### Which of the crystals that contain scandium has the wanted Young's modulus

We search 16 crystals that contain scandium for one with a Young's modulus of 131.3 GPa. A deviation of up to 10.0 GPa is accepted. Each candidate is calculated in turn with PET-OMAD-S in UPET.

We already have the mean nearest-neighbour distance of each candidate from earlier calculations. The values are as follows.

```
candidate            mean nearest-neighbour distance (Å)
Sc3GaInN5 (Imm2)                                    2.18
YScN2 (P3m1)                                        2.22
Sc2Ru2SiGe (Pmn2_1)                                 2.54
ScInN2 (C2)                                         2.24
ScAl2InN4 (I-4)                                     1.96
Sc2GaCu3O6 (C2/m)                                   1.88
ScAl (CsCl type)                                    2.90
ScAlAu2 (Heusler)                                   2.82
CsScSe2 (R-3m)                                      2.91
Sc2ZrB6 (R-3m)                                      2.04
YSc2In2N5 (Immm)                                    2.27
ScTaC2 (R-3m)                                       2.23
ScAuTeS (Pmm2)                                      2.54
YScIn2N4 (Pm)                                       2.30
Y2Sc2AlN5 (I4/mmm)                                  2.14
ScInAg2 (Heusler)                                   2.89
```

Among crystals that contain scandium, a larger mean nearest-neighbour distance mostly goes with a lower Young's modulus. Earlier results show this. We use it to choose the next candidate.

1. We start with YScIn2N4. The calculation gives 241.2 GPa.
2. Since the result is too high, the next candidate has a larger mean nearest-neighbour distance. It is Sc2Ru2SiGe, whose mean nearest-neighbour distance is 2.54 Å. The calculation gives 126.7 GPa.

This is within the tolerance of the target. This crystal is the one we were looking for.